Using PBEsol in VASP 6.6.1, the density was computed candidate by candidate to find, among 14 crystals of space group Imm2 that contain selenium, one at 5.72 g/cm³ within 0.06 g/cm³. Each candidate is listed below together with its known mean atomic mass.

```
candidate	mean atomic mass (u)
Cd3Te2Se	111.90
Cd3TeSe2	103.80
SbAsTe2Se	106.17
Ga2Sb2Te4SeS	100.44
Zn2CdSe2S	72.20
MgCd2Se3	81.01
Zn3TeSeS	72.46
Hg2PbTe2Se	157.09
MgZnCd2Se4	78.80
Zn3Te2Se	88.39
Zn2HgSe3	94.71
V2SeS	53.23
In2Se3	93.31
Zn5TeSe2S2	67.66
```

Earlier results for crystals of space group Imm2 that contain selenium showed that those with a higher mean atomic mass mostly had a higher density. This trend guided the choice of candidates.

The search started with SbAsTe2Se and obtained 6.62 g/cm³.

The result exceeded the target, so a candidate with a lower mean atomic mass was calculated next. For Zn3TeSeS, with 72.46 u, the result was 5.22 g/cm³.

Drawing a straight line through the last two results gave an estimated mean atomic mass of about 84.50 u. The closest remaining candidate was MgCd2Se3, with 81.01 u, which gave 4.89 g/cm³.

The result for MgCd2Se3 moved away from the target, contrary to the rule of thumb, so the mean atomic mass did not determine the outcome alone. The search continued. To raise the result, we selected Cd3TeSe2, whose mean atomic mass of 103.80 u was higher, and obtained 5.71 g/cm³.

The search among crystals ended here, as this candidate matched the target within the tolerance.